### Which of the crystals of space group Pmn2_1 has the wanted maximum zone-centre phonon frequency without LO shift

Here are 9 crystals of space group Pmn2_1. We want one whose maximum zone-centre phonon frequency without LO shift comes to 395 cm⁻¹, within 7 cm⁻¹. Candidates are calculated one after another with PET-OMat-S in UPET 0.3.1. Previous work has computed the volume per atom for each candidate. The table collects these values.

| candidate | volume per atom (Å³) |
|---|---|
| TiMnSi2 | 13.2 |
| VCo2MoSi2 | 12.4 |
| HfMnSi2 | 14.4 |
| TiNiGePb | 18.7 |
| HfPtSi2 | 15.7 |
| ZrMnSi2 | 14.7 |
| ScVGe2 | 16.9 |
| MnCrSi2 | 11.9 |
| PdPtSi2 | 15.2 |

Among crystals of space group Pmn2_1, a larger volume per atom usually goes with a lower maximum zone-centre phonon frequency without LO shift. The search uses this as a guide.

The first candidate is ZrMnSi2. Its maximum zone-centre phonon frequency without LO shift comes out at 415 cm⁻¹. The result is too high. The next pick is PdPtSi2, with a larger volume per atom of 15.2 Å³. It returns 395 cm⁻¹. It lies within the tolerance, so this is the crystal that was sought. The search took two runs.